### Screening crystals that contain chromium for a given density

Among 12 crystals that contain chromium, which one comes to a density of 15.45 g/cm³, within 0.30 g/cm³? To find out, r2SCAN calculations are run in the unnamed plane-wave code, one crystal at a time.

The table below gives the known mean atomic mass of each candidate.

| candidate | structure | mean atomic mass (u) |
|---|---|---|
| Cr2WP3 | P-6m2 | 63.5 |
| Ti2CrPt | Heusler | 85.7 |
| Ta4CrRu3N4 | I4mm | 94.6 |
| TaCrAlC | P6_3mc | 68.0 |
| Sr2CrMoO6 | Fm-3m | 41.9 |
| CrCo2Ge | Heusler | 60.6 |
| TaCrC2 | P4/mmm | 64.2 |
| ZnCr2O4 | spinel | 33.3 |
| Cr2MoGe6 | C222 | 70.6 |
| CrAlMoC | P6_3mc | 46.7 |
| Cr3Co3Ir2 | P-6m2 | 89.7 |
| CrPdPt2 | P4/mmm | 137.1 |

To choose among the candidates, we use what earlier results show for crystals that contain chromium: a higher mean atomic mass mostly comes with a higher density.

1. First calculated: CrCo2Ge, giving 8.75 g/cm³.
2. The value falls short, so the next choice is CrPdPt2, with a higher mean atomic mass of 137.1 u. It comes out at 15.46 g/cm³.

That matches the target 15.45 g/cm³ within the tolerance, and the search ends after two runs.